### Screening crystals that contain gallium for a chosen estimated Vickers hardness

The problem is to find which of 9 crystals that contain gallium has an estimated Vickers hardness of 5.41 GPa, within 0.10 GPa. The estimated Vickers hardness is calculated with MACE-MPA-0 in MACE 0.3.16, for one candidate at a time.

The table below lists the bulk modulus of the candidates, as obtained in earlier calculations.

| candidate | structure | bulk modulus (GPa) |
|---|---|---|
| AlGaInSb3 | Pmn2_1 | 46 |
| AlGaInN3 | Cc | 162 |
| AlGa2In3Sb6 | Cm | 45 |
| GaIn2Sb3 | Pm | 43 |
| Al2Ga3Sb3As2 | R3m | 54 |
| AlGa2In2P5 | R3m | 76 |
| AlGa2Sb3 | P3m1 | 51 |
| Ga6Sb2P3N | P3m1 | 63 |
| AlGa2In3P6 | Cm | 77 |

Since earlier results for crystals that contain gallium show that a higher bulk modulus mostly accompanies a higher estimated Vickers hardness, we let the bulk modulus guide the choice.

The search starts at Ga6Sb2P3N, whose calculated estimated Vickers hardness is 2.97 GPa. The value lies below the target, which points to a crystal with a higher bulk modulus. For AlGa2In3P6, with 77 GPa, the result is 5.46 GPa. This crystal is therefore the one sought, and the search ends here.